This entry seeks the share of Cl replaced by Br at which Cs2InAgCl6 (Fm-3m) has a formation energy of −1.46 eV/atom. A deviation of 0.01 eV/atom is accepted. The runs use PBEsol in the unnamed plane-wave code. Runs are available only at the following settings: 0, 16.7, 50, 83.3 and 100 %.

At 50 % the result is −1.37 eV/atom. The result is too high. A second point is needed to find the direction. At 100 % the value is −1.29 eV/atom. The search went the wrong way. Going to the other side, at 16.7 %, gives −1.42 eV/atom. The last step fell short. Going on to 0 % gives −1.45 eV/atom. This value counts as a match for the target of −1.46 eV/atom. The search ends here.